Tuning the mean nearest-neighbour distance of NbWTe2S2 (single layer) by biaxial strain in its plane

To find the biaxial strain in its plane that brings the mean nearest-neighbour distance of NbWTe2S2 (single layer) to 2.536 Å (within 0.001 Å), a series of r2SCAN calculations was run in VASP 6.6.1. Only the following settings can be checked: -1, -0.5, 0, +0.5 and +1 %.

A first calculation at +0.5 % returns 2.532 Å. At this stage the value is too low. Given that stretching a crystal usually moves its atoms apart, +1 % is the setting to try. It returns 2.536 Å. That is within tolerance of the target, so the search stops here.